For Nb4N3 (I4/mmm), we search for the share of N replaced by C that brings the density to 8.14 g/cm³ within 0.04 g/cm³. Each run is an LDA calculation in VASP 6.6.1. Keep in mind that calculations can be run only at 0, 16.7, 50, 83.3 and 100 %, so the answer has to be one of these settings.

At 16.7 %, the first calculation gives 8.43 g/cm³. Since the result is too high and the direction is not yet known, a second run follows at 83.3 %, giving 8.01 g/cm³. A straight line through the last two runs reaches the target at about 63 %. The nearest available setting is 50 %, which gives 8.22 g/cm³. The search ends without a match. The target of 8.14 g/cm³ falls between the results for 50 % and 83.3 %, which are neighbours among the available settings, yet both miss it by more than the tolerance. Of the two, 50 % comes closest at 8.22 g/cm³. Interpolating linearly, the target would be reached at about 63 %.